The task was to find which of 14 crystals of space group C2/m that contain tin has a bulk modulus of 132.2 GPa, within 6.0 GPa. The bulk modulus was calculated for one candidate at a time with SevenNet-l3i5 in SevenNet 0.13.0. The table below records the formation energy of each candidate, as obtained in earlier calculations.

| candidate | formation energy (eV/atom) |
|---|---|
| ZnAl4SnO8 | -2.20 |
| FeRu5Sn6 | -0.09 |
| Sr2HfSnN4 | -0.85 |
| Co2NiSn2S2 | -0.38 |
| HfRuSn2O6 | -1.69 |
| Co2NiCuSn4 | -0.07 |
| Ti3Sn2Sb2 | -0.33 |
| HfTiSn2O8 | -2.45 |
| TiSn3Se4S4 | -0.55 |
| Sn2Te5 | -0.12 |
| CuAu3Sn4 | -0.15 |
| NiCuAg2Sn4 | -0.06 |
| Al4CdSnO8 | -2.11 |
| Si6GeSnO16 | -2.30 |

Among crystals of space group C2/m that contain tin, earlier data showed formation energy and bulk modulus mostly moving in opposite directions: a higher formation energy usually meant a lower bulk modulus. Candidates were picked accordingly.

The initial candidate, Al4CdSnO8, yielded a bulk modulus of 166.5 GPa.

The value was above the target. Sr2HfSnN4 followed, with a higher formation energy of -0.85 eV/atom, and yielded 137.2 GPa.

This crystal fulfilled the target, 132.2 GPa, and the search ended after two runs.